**Choice of biaxial strain in the (010) plane for a target volume per atom in W3MoSe4S4 (Pmm2)**

We look for the biaxial strain in the (010) plane at which W3MoSe4S4 (Pmm2) has a volume per atom of 19.2 Å³, within 0.1 Å³. The runs use PBE+D3(BJ) in VASP 6.6.1. Runs can be carried out at -2, -1, 0, +1 and +2 % and at no other setting.

Starting at 0 % gives 18.6 Å³. The current result is too low. It is known that stretching a crystal usually gives it more volume. The search therefore moves to +1 %, which yields 18.9 Å³. The linear estimate from the last two runs is about +2.0 %. The next run is at the nearest setting, +2 %, and gives 19.2 Å³. The tolerance is met, so no further run is needed.